Calculations with PET-OMAD-S in UPET 0.3.1 were used to find the biaxial strain in the (001) plane that brings the in-plane stress of ZrCo2Si2 (I4/mmm) to −11.58 GPa within 1.00 GPa. The computed settings are restricted to -3, -1.5, +1.5 and +3 %.

Starting at −1.5 %, the calculation gives −5.46 GPa.

Because more stretching needs more tensile stress and the present value is too high, setting −3 % was taken next. It gave −11.22 GPa.

This meets the target within the tolerance, so the search terminates.